Goal: a density of 5.24 g/cm³ for SrCuO2 (Cmcm), within 0.01 g/cm³, by choosing the biaxial strain in the (001) plane. Method: PBE, run in VASP. Only the settings -1.5, -1, -0.5 and 0 % are open to us.

The first run, at 0 %, gives 5.14 g/cm³. So far the value is too low. We know that stretching a crystal usually lowers its density. The search therefore moves to −0.5 %. The result is 5.17 g/cm³. Draw a straight line through the last two results. It meets the target near −1.67 %. We run the nearest setting, −1.5 %, and get 5.24 g/cm³. The result is close enough to 5.24 g/cm³. The search is complete after three runs.